## Picking a crystal by its effective hole mass from crystals of space group R-3m

Which of these 9 crystals of space group R-3m has an effective hole mass of 0.59 mₑ, within 0.02 mₑ? We calculate the effective hole mass for one candidate at a time, using WC in FLEUR MaX-R8.1. The crystal structures themselves come from an earlier relaxation with PBEsol, a separate method.

Here is the minimum direct gap for each candidate, as found in earlier calculations:

| candidate | minimum direct gap (eV) |
|---|---|
| Sc2AlInN4 | 2.05 |
| CaPb3Se2S2 | 0.60 |
| YInN2 | 1.91 |
| KYSe2 | 2.61 |
| YScGa2N4 | 1.83 |
| YScAl2N4 | 1.51 |
| KLaSe2 | 2.51 |
| KYO2 | 4.23 |
| LiYS2 | 2.81 |

We can use a trend seen in earlier results for crystals of space group R-3m. Those with a larger minimum direct gap mostly have a larger effective hole mass, which tells us where to look.

We begin with Sc2AlInN4, and the result is 0.63 mₑ. Too high. So we look for a smaller minimum direct gap and choose YInN2, at 1.91 eV. Its result is 0.60 mₑ. This crystal meets the target of 0.59 mₑ, so no more candidates need to be checked. In total the search took two runs.